We search for the pressure that gives CS2 (Pbcn) a band gap of 3.06 eV within 0.04 eV. The band gap is calculated with r2SCAN+D3(BJ) in GPAW. Structure relaxation had been done separately with HSE06+D3. Only the settings 0, 0.5, 1, 1.5 and 2 GPa are available for calculation.

The first run, at 1 GPa, gives 2.95 eV. The result is below the target. A second run at 2 GPa is needed to find the direction. It gives 2.70 eV. The last two runs, joined by a straight line, point to about 0.56 GPa. The closest available setting, 0.5 GPa, gives 3.13 eV. No available setting meets the target of 3.06 eV within the tolerance. The target falls between the results for 0.5 GPa and 1 GPa, which are adjacent settings. Of these two, 0.5 GPa comes closest, with 3.13 eV. Linear interpolation places the target at about 0.69 GPa.